Screening crystals of the Cu3Au type for a target transverse speed of sound

Among 12 crystals of the Cu3Au type, one with a transverse speed of sound of 1.588 km/s to within 0.050 km/s is sought. Candidates are calculated one after another, using PET-MAD-S 1.6 in UPET.

Earlier calculations give the following values of volume per atom for the candidates.

```
candidate,volume per atom (Å³)
AuSn3,23.922
Pd3Sn,16.054
NaCd3,22.720
Th3Y,31.790
Ag3Au,17.580
LaPd3,18.495
Cu3Ag,12.981
MgCd3,21.135
ZrIn3,22.390
SrBi3,32.149
TaIr3,14.869
ZrCd3,21.055
```

Earlier results show that for crystals of the Cu3Au type the transverse speed of sound is mostly lower when the volume per atom is larger. The choice of candidates follows this trend. Starting with AuSn3, the calculated transverse speed of sound is 1.014 km/s. This is below the target, so a crystal with a smaller volume per atom is taken next: LaPd3, with a volume per atom of 18.495 Å³. It gives 2.062 km/s. The last two results, taken on a straight line, reach the target at a volume per atom of approximately 20.950 Å³. The candidate closest to this value is ZrCd3 (21.055 Å³), for which the result is 1.592 km/s. The value is within the tolerance of the target, so this is the crystal that was looked for, and three runs were needed.